To find a crystal among 8 crystals of space group Fm-3m that contain molybdenum with a heat capacity at 300 K of 23.1 J/(K·mol of atoms) to within 0.1 J/(K·mol of atoms), sequential PET-OMAD-S calculations were carried out in UPET. Prior calculations supplied the mean nearest-neighbour distance for the candidates, which is tabulated as follows.

| candidate | mean nearest-neighbour distance (Å) |
|---|---|
| Nb3Mo | 2.80 |
| V3Mo | 2.60 |
| NbMo3 | 2.74 |
| WMo3 | 2.72 |
| Ta3Mo | 2.80 |
| TaMo3 | 2.74 |
| Cr3Mo | 2.51 |
| VMo3 | 2.67 |

Earlier results for crystals of space group Fm-3m that contain molybdenum showed that those with a larger mean nearest-neighbour distance mostly had a higher heat capacity at 300 K. This trend guided the choice of candidates.

1. The search started with TaMo3 and obtained 23.5 J/(K·mol of atoms).
2. The value lay above the target, and the search moved to a smaller mean nearest-neighbour distance. The candidate VMo3, with a mean nearest-neighbour distance of 2.67 Å, gave 23.1 J/(K·mol of atoms).

The target was met by VMo3, at 23.1 J/(K·mol of atoms), after two runs.